We sought the biaxial strain in the (11-20) plane at which the volume per atom of AlAgO2 (P6_3/mmc) reaches 10.76 Å³, within 0.02 Å³, using r2SCAN calculations in the unnamed plane-wave code. The accessible settings are restricted to -1.5, -0.75, 0, +0.75 and +1.5 %.

The initial run at 0 % resulted in 11.01 Å³. So far the result is too high. It is known that stretching a crystal usually gives it more volume. The search therefore moves to -0.75 %. There the value is 10.89 Å³.

A linear estimate from the last two runs places the target near -1.56 %. We used the nearest available setting, -1.5 %, and obtained 10.77 Å³. This meets the tolerance. In total, the search required three runs.